The question addressed here is which biaxial strain in the (010) plane yields a minimum direct gap of 2.97 eV for Cs2HgCl4 (P2_1), within 0.01 eV. It is answered by PBEsol calculations in GPAW. Runs are possible at -1.6, -0.8, 0, +0.8 and +1.6 % only, and no other settings were considered.

The first calculation, at 0 %, gives 3.00 eV.

As the value is too high and one run gives no indication of the direction to take, the calculation is repeated at +0.8 %, yielding 2.97 eV.

The target value, 2.97 eV, is thus reached within the tolerance, and the search was stopped.